# A crystal with a target effective hole mass among crystals of two elements

I searched 12 crystals of two elements for an effective hole mass of 0.366 mₑ, with a tolerance of 0.040 mₑ, calculating one candidate at a time with PBEsol in FLEUR. The crystal structures come from a prior r2SCAN relaxation. Here is the minimum direct gap for each candidate, taken from earlier calculations:

| candidate | minimum direct gap (eV) |
|---|---|
| AgCl (rock salt) | 2.9 |
| BeO (P4_2/mnm) | 7.1 |
| GaP (wurtzite) | 1.3 |
| MgSe (rock salt) | 2.5 |
| CaO (rock salt) | 3.9 |
| RbI (rock salt) | 3.7 |
| SiC (zinc blende) | 4.5 |
| KI (rock salt) | 3.8 |
| Cu2O (Pn-3m) | 0.5 |
| SiGe (zinc blende) | 1.6 |
| NaBr (rock salt) | 4.1 |
| BN (zinc blende) | 8.8 |

In earlier results for crystals of two elements, the ones with a larger minimum direct gap mostly had a larger effective hole mass, which is what I used here. The first run, on NaBr, gives 0.959 mₑ. With the value too high, the next candidate is Cu2O, with a smaller minimum direct gap (0.5 eV). It yields 0.358 mₑ. So this is the crystal I was looking for.